# Screening crystals of space group Cc by band gap

The aim is to find, among 11 crystals of space group Cc, a crystal whose band gap comes to 3.9 eV within 0.2 eV. The band gap of one candidate at a time is calculated with r2SCAN in VASP 6.6.1.

Values of the mean nearest-neighbour distance for all candidates, taken from earlier calculations, appear in the following table.

<table>
<tr><th>candidate</th><th>mean nearest-neighbour distance (Å)</th></tr>
<tr><td>Si5GeN8</td><td>1.734</td></tr>
<tr><td>Al2GaSb3</td><td>2.662</td></tr>
<tr><td>Si3GeC2</td><td>1.979</td></tr>
<tr><td>ZrHfSi3</td><td>2.574</td></tr>
<tr><td>HfGeN2O</td><td>1.824</td></tr>
<tr><td>Na4GeO3</td><td>2.066</td></tr>
<tr><td>Ti2N2O</td><td>1.890</td></tr>
<tr><td>Cu2SnTe3</td><td>2.607</td></tr>
<tr><td>AlIn2P3</td><td>2.425</td></tr>
<tr><td>ZrSiN2O</td><td>1.727</td></tr>
<tr><td>SnSeS</td><td>2.457</td></tr>
</table>

Among crystals of space group Cc, earlier results indicate that a larger mean nearest-neighbour distance mostly goes with a smaller band gap, so the search was steered by the mean nearest-neighbour distance of each candidate.

1. For Al2GaSb3, the first crystal tried, the result is 1.0 eV.
2. That result is too low, so the next candidate is a crystal with a smaller mean nearest-neighbour distance: Si3GeC2, whose mean nearest-neighbour distance is 1.979 Å. It gives 0.4 eV.
3. With Si3GeC2, the result moved the wrong way despite the rule of thumb, so other factors besides the mean nearest-neighbour distance play a part. The search is continued. Being below the target, this calls for a smaller mean nearest-neighbour distance. The next candidate is therefore ZrSiN2O, whose mean nearest-neighbour distance of 1.727 Å leads to 3.8 eV.

That result matches the target of 3.9 eV, so this crystal is the one that was sought.